We have 10 crystals of three elements. We want one with a volume per atom of 22.2 Å³, give or take 0.4 Å³. Each candidate is calculated in turn, using PBE in the unnamed plane-wave code.

The mean atomic mass needs no new calculation. Here are the known values for all candidates.

| candidate | mean atomic mass (u) |
|---|---|
| Mg3Ge3N2 (P-3m1) | 39.85 |
| Sc4Nb3C (P-43m) | 58.82 |
| K2Ru2B (P4mm) | 58.23 |
| MoTeS4 (P6/mmm) | 58.63 |
| Be3CdTe4 (Pmn2_1) | 81.23 |
| TaCl2F (P6/mmm) | 67.71 |
| Mg2ZnS3 (P-3m1) | 35.03 |
| Ca3ZrN3 (R3m) | 36.21 |
| TiSi2O4 (P4/mmm) | 24.00 |
| Cd3HgTe4 (P4/mmm) | 131.03 |

We can use a trend seen in crystals of three elements. Those with a higher mean atomic mass mostly have a larger volume per atom.

We begin with Cd3HgTe4. Its calculated volume per atom is 28.8 Å³.

Above the target, so the next candidate should have a lower mean atomic mass. Be3CdTe4, at 81.23 u, gives 25.6 Å³.

Draw a straight line through the last two results. It puts the target at a mean atomic mass of about 28.32 u. Of the candidates left, TiSi2O4 comes nearest, at 24.00 u. It gives 10.4 Å³.

From a straight line through the last two results, we expect the target near a mean atomic mass of 68.43 u. Among those left, TaCl2F is nearest, with 67.71 u. There we get 21.9 Å³.

This crystal meets the target, 22.2 Å³, and we stop after four runs.